**Which biaxial strain in the (001) plane gives FeNi2Ge (P4/mmm) the maximum atomic spin moment we want?**

I want the maximum atomic spin moment of FeNi2Ge (P4/mmm) to come to 2.15 μB, within 0.01 μB, and I search for the biaxial strain in the (001) plane that achieves this with PBE calculations in VASP 6.6.1. I can only run the calculations at -2, -1, 0, +1 and +2 %, so the answer must be picked from these settings.

I start at 0 % and get 2.20 μB. Too high, but from one point I do not know which way to move. A second run at -2 % gives 2.11 μB. The linear estimate from the last two runs is about -1.1 %. I use -1 %, the nearest available setting, which gives 2.15 μB. The result lies within the tolerance, so I am done after three runs.